Selection of a crystal by volume per atom from crystals with the Heusler structure that contain germanium

The aim is to find, among 9 crystals with the Heusler structure that contain germanium, one with a volume per atom of 13.4 Å³, within 0.2 Å³. Candidates are calculated one after the other with PBEsol in VASP 6.6.1.

The following table gives the mean atomic mass of each candidate, known before the search.

| candidate | mean atomic mass (u) |
|---|---|
| LiNi2Ge | 49.2 |
| MgNi2Ge | 53.6 |
| MgCu2Ge | 56.0 |
| MnRu2Ge | 82.4 |
| LiAg2Ge | 73.8 |
| TaRuGe2 | 106.8 |
| Ni2AgGe | 74.5 |
| Eu2AuGe | 143.4 |
| VCo2Ge | 60.4 |

Previous results on crystals with the Heusler structure that contain germanium indicate that the volume per atom is mostly larger when the mean atomic mass is higher. This trend directs the search.

1. The search starts with LiAg2Ge, which gives 15.6 Å³.
2. Too high. A crystal with a lower mean atomic mass is chosen, MgCu2Ge (56.0 u), and gives 14.0 Å³.
3. By a linear estimate, the target corresponds to a mean atomic mass of about 49.3 u. Among the remaining crystals, LiNi2Ge at 49.2 u is closest. It gives 11.0 Å³.
4. Fitting a straight line to the last two points places the target near a mean atomic mass of 54.6 u. MgNi2Ge, with 53.6 u, is nearest among those left and yields 12.4 Å³.

After four runs, the search stops without a result. The target was 13.4 Å³. The results and the search rule place the mean atomic mass of the wanted crystal between 53.6 u and 56.0 u, and none of the remaining candidates has a mean atomic mass in this interval. The nearest value came from MgCu2Ge, at 14.0 Å³.